### Matching a target density of states near the Fermi level within crystals that contain cobalt

Which of these 9 crystals that contain cobalt has a density of states near the Fermi level of 1.5 states/eV per atom, within 0.1 states/eV per atom? I answered this with TM calculations in VASP, one candidate after another.

I already have the mean atomic mass for all candidates, as follows.

| candidate | structure | mean atomic mass (u) |
|---|---|---|
| Ta2Al3Co | R-3m | 83.63 |
| NbAlCo2 | Heusler | 59.44 |
| CoCu | CsCl type | 61.24 |
| NbCo2Ir | Heusler | 100.75 |
| NbCo2Pt | Heusler | 101.46 |
| TiAl2Co | P4/mmm | 40.19 |
| CoPtSi | half-Heusler | 94.03 |
| CoPdO2 | R-3m | 49.34 |
| CaCo2Ge2 | I4/mmm | 60.64 |

For crystals that contain cobalt, earlier results suggest that the density of states near the Fermi level is mostly higher when the mean atomic mass is higher. I pick the next candidate with this in mind. For CoPtSi, the first candidate, I get 0.5 states/eV per atom. To bring the value up I go to a higher mean atomic mass: NbCo2Pt at 101.46 u gives 1.5 states/eV per atom. I stopped here, since this crystal fits the target of 1.5 states/eV per atom.